Finding the strain along [11-20] under uniaxial stress at which CdCl2 (R-3m) reaches a target minimum direct gap

At which strain along [11-20] under uniaxial stress the minimum direct gap of CdCl2 (R-3m) comes to 3.259 eV, within 0.005 eV, is settled here by calculations with LDA in FLEUR MaX-R8.1. Prior to the calculations reported here, each structure was relaxed with PBE+D3(BJ). Within this work, runs are possible at 0, +0.8, +1.6 and +2.4 % and at no other settings.

At 0 %, the first run yields 3.292 eV. A value that is too high at an end of the range leaves just one direction to go. So the search moves to +0.8 %. This run gives 3.260 eV. Reaching 3.260 eV at +0.8 %, the run meets the target of 3.259 eV. The search took two runs.